## Search for a target minimum direct gap among crystals that contain tungsten

Which of 15 crystals that contain tungsten has a minimum direct gap of 1.60 eV, within 0.03 eV? The minimum direct gap is calculated for one candidate at a time with r2SCAN+D3(BJ) in GPAW. The candidates, with their known mean atomic mass:

```
candidate         mean atomic mass (u)
W2Se3S (Cm)                        106
WSeS (C2/m)                         98
WSeS (Pm)                           98
W3MoSeS7 (Pm)                       79
WSeS (P6_3mc)                       98
WMoSe3S (P2_1/m)                    91
WMo3Se4S4 (R3m)                     76
WTeSe (Pm)                         130
W4TeSe4S3 (P3m1)                   106
WS2 (P6_3/mmc)                      83
WMoSe3S (Cm)                        91
WMoTeSe3 (C2/m)                    107
W2TeSe3 (P3m1)                     122
W2TeSeS2 (P3m1)                    106
W3MoS8 (R3m)                        75
```

For crystals that contain tungsten, earlier results indicate that the minimum direct gap mostly falls as the mean atomic mass rises: a higher mean atomic mass usually means a smaller minimum direct gap. This informs the selection.

For W2TeSeS2, the first candidate, the minimum direct gap comes out as 1.36 eV.

Since the value is too low, WMoSe3S (Cm) follows, with its lower mean atomic mass of 91 u. The result is 1.48 eV.

A straight line through the last two results puts the target at a mean atomic mass of about 76 u. Of those left, WMo3Se4S4 comes nearest (76 u) and gives 1.57 eV.

The search ends here, as this crystal fulfils the requirement.